## Setting the maximum zone-centre phonon frequency without LO shift of Ga2SeS (single layer) by varying the biaxial strain in its plane

At what biaxial strain in its plane does the maximum zone-centre phonon frequency without LO shift of Ga2SeS (single layer) reach 207.64 cm⁻¹, to within 2.00 cm⁻¹? We answer this with CHGNet 0.3.0 calculations in the chgnet package. Calculations are available only at 0, +1, +2 and +4 %, so the answer has to be one of these settings.

A first calculation at 0 % yields 242.79 cm⁻¹. The first run used a setting at the end of the available range, and its result was too high. Only settings on one side therefore remain, and the next to try is +1 %, which gives 222.28 cm⁻¹. The linear estimate from the last two runs is about +1.7 %. The nearest setting we can use is +2 %, giving 207.09 cm⁻¹. This lies within the tolerance, so 207.64 cm⁻¹ counts as reached after three runs in total.